At which thickness of a hydrogen-capped film with (111) faces does the electron affinity of Si (diamond) reach 3.77 eV, within 0.02 eV? Calculations with PBEsol in SIESTA answer this. Calculations can be done at 6.3, 9.4, 12.6 and 15.7 Å and at no other setting.

At 12.6 Å, the first run gives 3.85 eV. Too high as it stands, the result leaves the direction open, so a second run is made at 9.4 Å, giving 3.77 eV. This is within the tolerance, and the search ends.